**Screening films that contain barium by their electron affinity**

We are looking for a crystal among 12 films that contain barium whose electron affinity is 2.674 eV to within 0.100 eV. The electron affinity is calculated for one candidate after another, using HSE06 in VASP. Keep in mind that a different method, PBE, was used to relax the crystal structures before these calculations were done. For each candidate, the band gap is known from previous calculations. These values are collected here.

| candidate | crystal structure | film | band gap (eV) |
|---|---|---|---|
| BaHCl(100) | P4/nmm | 6.6 Å | 4.20 |
| Ba2LaNbO6(010) | C2/m | 12.3 Å | 3.65 |
| BaF2(111) | fluorite | 10.9 Å | 7.76 |
| BaZrS3(100) | Pnma | 10.8 Å | 1.83 |
| BaCd2TeC(11-20) | P3m1 | 8.8 Å | 1.20 |
| BaS(110) | rock salt | 13.7 Å | 2.80 |
| Ba2ScTaS6(11-20) | R-3 | 3.5 Å | 0.97 |
| BaTe(110) | rock salt | 10.0 Å | 2.33 |
| Ba2S3(110) | I4_1md | 8.6 Å | 3.11 |
| BaCd2As2(10-11) | P-3m1 | 7.1 Å | 1.39 |
| BaSrMg4N4(110) | – | 11 Å, Sr at the surface | 0.46 |
| Ba3Zn2As4(010) | C2/m | 9.0 Å | 0.54 |

For films that contain barium, earlier results show that the band gap and the electron affinity mostly move in opposite directions, so that a larger band gap goes with a smaller electron affinity. We used this trend to pick the next candidate. The first candidate is Ba2ScTaS6(11-20), and its electron affinity comes out as 4.951 eV. This is too high, so we next take a crystal with a larger band gap: BaHCl(100), whose band gap is 4.20 eV. It gives 1.126 eV. A straight line through the last two results puts the target at a band gap of about 2.89 eV. Of the candidates left, BaS(110) comes nearest, with 2.80 eV, and it gives 1.641 eV. The result is below the target. Following the rule of thumb, we turn to a smaller band gap and try BaCd2TeC(11-20) (1.20 eV), which gives 2.991 eV. A linear estimate from the last two results points to a band gap of roughly 1.58 eV. Among the crystals not yet calculated, BaCd2As2(10-11) is nearest at 1.39 eV, and we obtain 2.648 eV. This is the crystal we were looking for, so the search ends here after five runs.